## Dependence of the strain normal to the plane of Cs2Pt3Se2S2 (Fmm2) on the biaxial strain in the (001) plane

This section determines the biaxial strain in the (001) plane that brings the strain normal to the plane of Cs2Pt3Se2S2 (Fmm2) to −1.2 %, to within 0.2 %, using PBEsol as implemented in VASP. Calculations are available only at the settings -2, -1, +1 and +2 %.

The initial run is made at +2 % and gives −2.2 %. It is established that a crystal that is stretched in a plane usually gets thinner across it. Since the value so far is too low, the search moved to +1 %, where the calculation gave −1.1 %. That result is within the tolerance, and the search is complete after two runs.